This brief looks for the pressure at which HfC (rock salt) has a mean nearest-neighbour distance of 2.2908 Å, to within 0.0020 Å. The calculations use PET-OMAD-S and are run with UPET. For reference, the available settings are 0, 4, 8 and 12 GPa, and no others.

A first run is made at 0 GPa. The result is 2.3051 Å.

A value that is too high calls for a change of setting, and pressure usually brings the atoms closer together. The next choice is 8 GPa, with a result of 2.2801 Å.

A linear estimate based on the two most recent runs points to about 4.6 GPa. Running at the nearest setting, 4 GPa, gives 2.2918 Å.

This lies within the tolerance, so the search ends after three runs.